Task: find the biaxial strain in its plane that brings the mean nearest-neighbour distance of VSnSe4 (single layer) to 2.526 Å. The result may deviate by 0.001 Å. We compute with PBEsol in VASP. The available settings are -1.6, -0.8, 0, +0.8 and +1.6 %. No others can be used.

First run: at 0 %, the value is 2.522 Å. The value so far is too low. We know that stretching a crystal usually moves its atoms apart. The next setting is therefore +1.6 %. It gives 2.530 Å. From the last two runs, a straight line gives about +0.80 %. We take +0.8 %, the nearest setting. It returns 2.526 Å. That lies within the tolerance. The search took three runs.

Each run described above appears once in the next table. The rows follow the order of the calculations.

```
strain (%)  mean nearest-neighbour distance (Å)
0                                         2.522
1.6                                       2.530
0.8                                       2.526
```